**Reaching a chosen work function in AlCu (P4/mmm) by adjusting thickness of a film with (110) faces**

Calculations with RPBE+D3 in GPAW are used to determine the thickness of a film with (110) faces at which the work function of AlCu (P4/mmm) comes to 4.336 eV, within a tolerance of 0.004 eV. Before these calculations, the crystal structures had been relaxed with a different method, namely PBE. For this question we are restricted to runs at 4.1, 6.2, 8.2 and 10.3 Å.

We begin at 4.1 Å, where the calculation yields 4.227 eV. An extreme setting was used for the first run, and the value it produced is too low. This leaves settings on one side only, and the natural next step is 6.2 Å. That run gives 4.326 eV. Moving further in the same direction, to 10.3 Å, follows from the last step having come up short. The result there is 4.412 eV. With the target enclosed by the runs at 6.2 Å and 10.3 Å, the next choice is 8.2 Å, between these two settings. There the result is 4.336 eV. The result is close enough to the target value of 4.336 eV to fall within the tolerance, and the search is complete after four runs.